### Search for the share of Sr replaced by Ca that gives BaSrO2 (P-6m2) a target mean nearest-neighbour distance

The question is at which share of Sr replaced by Ca the mean nearest-neighbour distance of BaSrO2 (P-6m2) reaches 2.60 Å, within 0.01 Å. Calculations with SevenNet-0 in SevenNet answer it. Only the settings 0, 33.3, 66.7 and 100 % are available for runs.

At 66.7 %, the first run gives 2.58 Å.

This value is too low. One run does not show which way to go. A second run is therefore made at 33.3 %. It gives 2.60 Å. The target of 2.60 Å is met within the tolerance. The search stops here.